The aim here is to find the biaxial strain in the (001) plane at which the in-plane stress of AlGaPN (Pmm2) reaches 0.945 GPa, to within 0.200 GPa. This was done with calculations using PBE in VASP 6.6.1. For this part of the report, the only settings that could be modelled were -1, -0.5, +0.5 and +1 %.

At -1 %, the first calculation gives -1.750 GPa.

It is known that more stretching needs more tensile stress. As the result up to this point was too low, this pointed towards +0.5 %, which gave 0.833 GPa.

This lies close enough to the target of 0.945 GPa, and the search was therefore stopped after two runs.